The question was at which biaxial strain in the (100) plane the mean nearest-neighbour distance of SiGeN2O (Cm) would reach 1.7233 Å, within 0.0005 Å. Calculations with PBE in GPAW were used to answer it. No settings other than -2.4, -1.6, -0.8 and 0 % could be used for the runs.

The first run, at 0 %, gave 1.7300 Å.
The current result was too high. As stretching a crystal usually moves its atoms apart, the setting was moved to -1.6 %, where the value came out at 1.7232 Å.
Since the value was within the tolerance, the search concluded, having required two runs in all.
Interpolated between the runs, the setting for exactly 1.7233 Å came out at about -1.576 %.